HfTiO4 (P2_1): setting the band gap by changing the biaxial strain in the (001) plane

This search looks for the biaxial strain in the (001) plane at which the band gap of HfTiO4 (P2_1) comes to 2.53 eV, within 0.01 eV. Each run uses PBEsol in VASP 6.6.1. Only the values -1.6, -0.8, 0, +0.8 and +1.6 % can be sampled in the calculations.

The search begins at 0 %, which gives 2.49 eV. This is too low. One run does not show which way to go, so a second run is made at -1.6 %. It gives 2.56 eV. A straight line through the last two runs reaches the target at about -0.91 %. The nearest available setting is -0.8 %, which gives 2.53 eV. This meets the target of 2.53 eV within the tolerance. The search ends.